Locating a wanted volume per atom among crystals of space group Cm

One candidate at a time, PET-OMat-S calculations in UPET 0.3.1 give the volume per atom of 11 crystals of space group Cm, with the aim of reaching 12.3 Å³ within 0.8 Å³. Each candidate's mean atomic mass is known beforehand and is shown in the following table.

```
candidate,mean atomic mass (u)
Al5GaAs6,54.5
AlGaInN3,42.3
Ta2Nb2WMoC3N3,75.5
CoNiPt6Si4Ge4,105.7
TaNb5As3P3,80.3
Si7Ge4Sn,50.5
GeSn3Pb4,157.2
Ge2BiSb3Te8,124.3
HfCrAs4,88.4
Si3Ge2SnN8,32.9
Sr2Mg3CdBi2Sb2,102.2
```

Among crystals of space group Cm, a higher mean atomic mass has mostly gone with a larger volume per atom in earlier results, and the search uses this as a guide.

1. For the first candidate, Ge2BiSb3Te8, the calculated volume per atom is 31.3 Å³.
2. With the value too high, a candidate with a lower mean atomic mass follows. Si7Ge4Sn, whose mean atomic mass is 50.5 u, gives 22.6 Å³.
3. This is above the target, and Si3Ge2SnN8 is chosen next for its lower mean atomic mass of 32.9 u. It yields 9.9 Å³.
4. A straight line through the last two results puts the target at a mean atomic mass of about 36.2 u. Of the candidates left, AlGaInN3 comes nearest (42.3 u), and it gives 12.7 Å³.

AlGaInN3 meets the target with 12.7 Å³, after four runs.